The task is to determine the pressure at which the band gap of LiInO2 (I4_1/amd) reaches 2.10 eV, within 0.03 eV. This is addressed by calculations with PBEsol in FLEUR. Calculations are available only at the following settings: 0, 5, 10 and 20 GPa.

The first run, at 0 GPa, gives 1.92 eV. The first run used the setting at one end of the available range, and its result was too low. Only settings on one side therefore remain, and the next run uses 10 GPa. It gives 2.24 eV. Using a linear estimate from the last two runs, the target lies at about 5.6 GPa. The nearest available setting, 5 GPa, gives 2.11 eV. This meets the tolerance, and the search is complete after three runs.